The target is an electron affinity of 3.9 eV, with a tolerance of 0.1 eV. There are 12 sheets that contain hydrogen to choose from. We calculate them one at a time, with rev-vdW-DF2 in VASP.

Earlier calculations give the band gap of each candidate. The table below lists these values.

| candidate | form | band gap (eV) |
|---|---|---|
| LiH2NO3 | 2 layers | 2.5 |
| MgH2O2 | 3 layers | 3.1 |
| CdH2O2 | single layer | 2.1 |
| Si3H | turned 180°, H over a hollow | 0.9 |
| ZnCdH4O4 | 2 layers | 2.0 |
| MoSiH4N2 | single layer | 1.8 |
| PbHClO | 2 layers | 2.9 |
| ScHO2 | 2 layers | 3.9 |
| As3H5O10 | 2 layers | 3.2 |
| SnPHO3 | single layer | 4.0 |
| SiH | 2 layers | 2.1 |
| AlHO2 | 3 layers | 4.1 |

Here is a useful pattern from earlier results. Among sheets that contain hydrogen, the electron affinity is mostly smaller when the band gap is larger. This guides the search.

Let us begin with ZnCdH4O4. Its electron affinity is 2.3 eV.

The result is below what we want. We turn to Si3H, which has a smaller band gap of 0.9 eV. Its calculation gives 3.9 eV.

Here we have found the crystal we were looking for. No more candidates need checking.